I searched 13 crystals that contain germanium for an effective electron mass of 0.781 mₑ, allowing 0.020 mₑ either way, calculating one candidate at a time with r2SCAN in VASP. The geometries were relaxed with PBE in a separate step before I ran these calculations.

From earlier calculations I already have the band gap of every candidate. They are listed here:

| candidate | structure | band gap (eV) |
|---|---|---|
| HfGeO4 | Ima2 | 4.584 |
| ZrSiGeO6 | P2 | 4.955 |
| ZrHfGe2O8 | Pmmm | 1.457 |
| SiGeN2O | Cc | 4.237 |
| YScSiGeO7 | P1 | 5.095 |
| SiGeSnO6 | P2 | 3.355 |
| SiGe2SnO8 | P2 | 2.481 |
| HfIn2GeO7 | Cm | 2.956 |
| Ti3Pt3SiGe2 | C222 | 1.076 |
| Mg2ZrGeO6 | R3 | 4.705 |
| GePb4Te2Se3 | Cm | 0.670 |
| SiGe3O8 | C2 | 4.217 |
| HfSi4Ge6Sn | C222 | 0.393 |

Earlier results show that, among crystals that contain germanium, a larger band gap mostly goes with a larger effective electron mass. This guided which candidate I tried next.

The search began with Mg2ZrGeO6, which gave an effective electron mass of 0.815 mₑ. The value lies above the target, so I went on to HfGeO4, whose band gap is smaller (4.584 eV). It gave 0.770 mₑ. Since this result is within the tolerance, I stopped here. This is the crystal the search was for.